Which of 11 crystals of space group Pm that contain germanium comes to a transverse speed of sound of 1.84 km/s, within 0.04 km/s? Calculations with SevenNet-0 in SevenNet, made one candidate at a time, answer this. The following table gives the known mean atomic mass for every candidate.

```
candidate     mean atomic mass (u)
Co2Ni2Si3Ge                     49
Co3Ni5Si3Ge5                    57
Ni3PdGe4                        72
Ni6Pt2Si7Ge                     63
Ni8Si3Ge5                       57
SiGeSn2O8                       39
GeSn2N4                         52
Si3Ge2SnC2                      47
NiPtSiGe                        89
Ni3Si2Ge                        51
CoNi7Si4Ge4                     55
```

Earlier results for crystals of space group Pm that contain germanium show that those with a higher mean atomic mass mostly have a lower transverse speed of sound, and I used this to guide the choice.

A first calculation for CoNi7Si4Ge4 gave 2.25 km/s. With the result too high, a higher mean atomic mass was called for, and Ni6Pt2Si7Ge (63 u) came next, giving 2.16 km/s. The value was too high. Ni3PdGe4 has a higher mean atomic mass (72 u) and gave 1.83 km/s. This crystal is the one that was sought, and the search ended after three runs.